**Search among crystals that contain lead for a specified band gap**

Which of 13 crystals that contain lead has a band gap of 0.8 eV, to within 0.1 eV? Candidates are calculated one after another with HSE06 in the unnamed code. The calculations start from structures that had already been relaxed at the r2SCAN level.

For all candidates, the mean atomic mass is available in advance, as shown below.

```json
[
  {"candidate": "Si7Pb5", "structure": "P3m1", "mean atomic mass (u)": 103},
  {"candidate": "ZrTiPb2O6", "structure": "Fm-3m", "mean atomic mass (u)": 65},
  {"candidate": "ZrPbBi2O6", "structure": "Pmm2", "mean atomic mass (u)": 81},
  {"candidate": "Ti2SnPbO6", "structure": "P4/mmm", "mean atomic mass (u)": 52},
  {"candidate": "Ba2CaPb3O9", "structure": "P-3m1", "mean atomic mass (u)": 72},
  {"candidate": "ZrTi2Pb3O9", "structure": "Cmmm", "mean atomic mass (u)": 64},
  {"candidate": "NiPbO2", "structure": "Cmcm", "mean atomic mass (u)": 74},
  {"candidate": "ZrHfPb2O6", "structure": "Fm-3m", "mean atomic mass (u)": 78},
  {"candidate": "Ba2Ti3PbO9", "structure": "P-3m1", "mean atomic mass (u)": 51},
  {"candidate": "MnPbO2", "structure": "Cmcm", "mean atomic mass (u)": 74},
  {"candidate": "CrPb2O5", "structure": "C2/m", "mean atomic mass (u)": 68},
  {"candidate": "PbS2", "structure": "I4/mcm", "mean atomic mass (u)": 90},
  {"candidate": "SrZr2PbO6", "structure": "P4/mmm", "mean atomic mass (u)": 57}
]
```

Previous results for crystals that contain lead suggest that the band gap is mostly smaller when the mean atomic mass is higher, and the candidates are chosen accordingly. Calculated first, CrPb2O5 gives a band gap of 2.7 eV. That is too high, so the next candidate has a higher mean atomic mass: Si7Pb5, at 103 u. It gives 0.0 eV. A linear estimate from the two most recent results places the target near a mean atomic mass of 93 u. The closest remaining candidate is PbS2 (90 u), which yields 0.5 eV. Linear estimation from the two latest results points to a mean atomic mass near 82 u. The remaining candidate closest to this is ZrPbBi2O6 (81 u), for which the result is 2.1 eV. The search ends here without a match. Judging by the results obtained so far and by the rule that guided the search, the crystal sought should have a mean atomic mass between 81 u and 90 u, yet none of the candidates not yet computed falls within that interval. The closest value found was that of PbS2, at 0.5 eV.